Target: a shear modulus of 25 GPa, within 3 GPa, among 10 crystals that contain lanthanum. Calculations are PET-OMat-S in UPET, one candidate per run.

I collected the mean nearest-neighbour distance of the candidates from earlier calculations:

```
candidate   structure  mean nearest-neighbour distance (Å)
La4C2N5          C2/m                                1.918
LaTiSO2        P4/mmm                                2.249
LaCoAuGe2       I-4m2                                2.691
LaCeCu4         F-43m                                2.817
LaSmCu2Rh2       Imm2                                2.720
LaPd2Si3       P6/mmm                                2.687
Ba2LaAl3O9      P-3m1                                2.110
LaLuB4C4         P4/m                                1.771
LaSc2N3         P-3m1                                2.359
LaIn2Ni          Cmmm                                2.779
```

Earlier results for crystals that contain lanthanum show that those with a larger mean nearest-neighbour distance mostly have a lower shear modulus. I use this to choose the next candidate. First run: LaPd2Si3, with a shear modulus of 36 GPa. Above target. Next candidate: LaCeCu4, mean nearest-neighbour distance 2.817 Å, which is larger. It gives 17 GPa. The linear estimate from the last two results is a mean nearest-neighbour distance of about 2.762 Å. The closest remaining candidate is LaIn2Ni, at 2.779 Å, which gives 26 GPa. This is within tolerance, so the search ends here after three runs.